The task is to pick from 13 phosphorus-doped crystals the one whose substitution energy comes within 0.100 eV of 1.136 eV. Calculations with PBEsol in Quantum ESPRESSO are run for one candidate at a time. For each candidate, the change in volume per atom has been calculated before, and we gather these values in the table below.

| candidate | crystal structure | defect | change in volume (%) |
|---|---|---|---|
| HgSe | R3m | P-doped, −1.2% biaxial strain in the (111) plane, cell of 32 atoms | −0.770 |
| GaInN2 | P3m1 | P-doped, cell of 36 atoms | 3.255 |
| TiAl2Mo3C2 | P3m1 | P-doped, cell of 32 atoms | 2.766 |
| Pb4SeS3 | P4/mmm | P-doped, cell of 32 atoms | −0.803 |
| Rh2As | antifluorite | P-doped, cell of 24 atoms | −1.192 |
| Zr2N | P4_2/mnm | P-doped, cell of 24 atoms | 4.164 |
| KLaTi2O6 | Pmm2 | P-doped, cell of 40 atoms | 4.243 |
| Si | diamond | P-doped, cell of 32 atoms | −0.866 |
| RhTe2 | Pa-3 | P-doped, cell of 24 atoms | −2.227 |
| ZrNbCN | P4/mmm | P-doped, +3.6% biaxial strain in the (001) plane, cell of 32 atoms | 1.615 |
| HfTiCN | R3m | P-doped, cell of 28 atoms | 3.447 |
| IrRuO4 | Cmmm | P-doped, −1.5% biaxial strain in the (100) plane, cell of 24 atoms | 3.936 |
| IrO2 | P4_2/mnm | P-doped, cell of 24 atoms | 4.171 |

Earlier results give a useful hint here. For phosphorus-doped crystals, a larger change in volume per atom mostly goes together with a higher substitution energy, so we can use the change in volume per atom of each candidate to guide the choice.

1. The first candidate is P-doped HgSe, and its substitution energy comes out as 0.968 eV.
2. This is too low, so we turn to a crystal with a larger change in volume per atom: P-doped ZrNbCN, whose change in volume per atom is 1.615 %. It gives 0.304 eV.
3. Contrary to our rule of thumb, P-doped ZrNbCN takes us further from the target. Clearly the change in volume per atom does not decide everything, and the search goes on. We are below the target and therefore move to a larger change in volume per atom. For P-doped GaInN2, at 3.255 %, we find 0.947 eV.
4. A linear estimate from the last two points places the target at a change in volume per atom of roughly 3.737 %. We therefore take P-doped IrRuO4 (3.936 %), the nearest of those left, and obtain 3.049 eV.
5. The straight line through the two latest results meets the target at a change in volume per atom of about 3.316 %. Among the remaining crystals P-doped HfTiCN, with 3.447 %, is closest, and its result is 1.204 eV.

With this result the search ends, since the crystal matches the target of 1.136 eV.